Searching over the biaxial strain in the (001) plane for a target density in ZnSn3O4 (Pmm2)

Here the aim is to adjust the biaxial strain in the (001) plane until the density of ZnSn3O4 (Pmm2) comes within 0.01 g/cm³ of 5.60 g/cm³. Each run is a calculation with PBE+D3(BJ) in Quantum ESPRESSO. The calculations can be carried out only at the following settings: 0, +1, +2 and +3 %.

To begin with, we try 0 %, and the result is 5.81 g/cm³. Our result is too high, and we use what is known to decide the next step. As stretching a crystal usually lowers its density, the appropriate setting is +2 %. With it we obtain 5.66 g/cm³. A straight line through the last two results reaches the target at about +2.8 %. The nearest available setting is +3 %, which gives 5.60 g/cm³. This lies within the tolerance, and we stop the search at this point.